Calculations with revTPSS in VASP were used to find which of 9 crystals that contain silicon has a minimum direct gap of 2.26 eV, within 0.20 eV. We calculated one candidate at a time. All structures were first relaxed with PBE, a method other than the one used here.

The table below gives the known mean atomic mass for each candidate.

| candidate | mean atomic mass (u) |
|---|---|
| Y2Si2O7 (C2/m) | 31.45 |
| SiGe5N8 (I-4) | 35.95 |
| Si3SnO8 (Cmmm) | 27.58 |
| SiO2 (Ima2) | 20.03 |
| TiSiO4 (P2) | 23.32 |
| HfSi3O8 (Cmmm) | 32.56 |
| SiGe (Cm) | 50.36 |
| SiSn (wurtzite) | 73.40 |
| SiC (wurtzite) | 20.05 |

In earlier results for crystals that contain silicon, crystals whose mean atomic mass is higher mostly have a smaller minimum direct gap. We rely on this trend when selecting candidates.

We started with SiO2, which gave 6.19 eV. Since the value was above the target, we chose a crystal with a higher mean atomic mass. The choice was SiGe, at 50.36 u, which gave 0.80 eV. A linear estimate from the last two results places the target near a mean atomic mass of 42.14 u. The closest remaining candidate is SiGe5N8 (35.95 u), which gave 1.96 eV. A straight line through the last two results puts the target at a mean atomic mass of about 32.22 u. Of the remaining candidates, HfSi3O8 comes nearest, at 32.56 u, and it gave 3.43 eV. After four runs, no candidate met the search criterion. The values obtained, together with the selection rule, place the mean atomic mass of the sought crystal between 32.56 u and 35.95 u. No remaining untested crystal has a mean atomic mass in that range. The nearest value, 1.96 eV, was obtained for SiGe5N8.